Calculations with r2SCAN in the unnamed code are used to determine the pressure at which TaC (rock salt) reaches a change in volume per atom of −2.1 %, allowing a deviation of 0.2 %. Calculations are available only at 4, 8, 12 and 16 GPa, so the answer can be given only in terms of these settings.

The search begins at 16 GPa, where the calculation yields −4.3 %. With the first run at one end of the range producing a value that was too low, only settings lying on one side were left to examine. Of these, 8 GPa came next, and the result was −2.2 %. Since this agrees with the target of −2.1 % within the tolerance, no further runs are needed.